The task was to determine at which strain along [100] under uniaxial stress Sr4Ti3O10 (I4/mmm) has a uniaxial stress of -1.1 GPa to within 0.3 GPa. I answered it with rigid-ion Morse runs in LAMMPS 22 Jul 2025. Only the settings -1.6, -0.8, +0.8 and +1.6 % are open to me for calculations.

At +1.6 %, the first result was 2.4 GPa.
The value so far is too high. Since more stretching needs more tensile stress, I moved to +0.8 %, which gave 1.2 GPa.
From a straight line through the last two runs I expected the target near -0.73 %. The run at -0.8 %, the nearest setting, gave -1.3 GPa.
The result lies within the tolerance of the target, so no further runs are needed.